For ZrMoN2 (P-3m1), the biaxial strain in the (11-20) plane was varied to bring the volume per atom to 11.4 Å³, within 0.1 Å³. Each run was an r2SCAN+D3(BJ) calculation in the unnamed code. Runs were possible only at the settings -1.5, 0, +1.5 and +3 %, so the calculations were limited to these values.

The search began at +1.5 %, with a result of 11.2 Å³. At this point the value was too low. From physics, stretching a crystal usually gives it more volume. Following this, +3 % was run next and gave 11.4 Å³. The result was within the tolerance, and the search ended here after two runs.